# Matching a desired formation energy within crystals that contain copper

A formation energy of -0.26 eV/atom, within 0.01 eV/atom, was sought among 10 crystals that contain copper by calculating one candidate at a time with PBEsol in VASP.

The mean atomic mass of each candidate is already known and is listed below.

```
candidate   structure  mean atomic mass (u)
NiCu          WC type                    61
In3Cu            C2/m                   102
ScCu        CsCl type                    54
Cu2Au          I4/mmm                   108
CdCu2SiTe4       Aem2                    97
CuAgPdBi        F-43m                   122
InCuO2       P6_3/mmc                    53
GaCuSe2        P4/mmm                    73
CuIrGe2          Pnnm                   100
LuTlCu2       Heusler                   127
```

Among crystals that contain copper, a higher mean atomic mass has been found in earlier results to go mostly with a higher formation energy, and the choice of candidates was guided accordingly.

1. First, NiCu was calculated, yielding a formation energy of 0.02 eV/atom.
2. Too high a result led to the choice of a crystal with a lower mean atomic mass, namely InCuO2 (53 u), which yielded -1.19 eV/atom.
3. A straight line through the last two results places the target at a mean atomic mass of about 59 u. Of the remaining candidates, ScCu comes nearest (54 u), and it gave -0.26 eV/atom.

This crystal was therefore identified as the one sought, after three runs.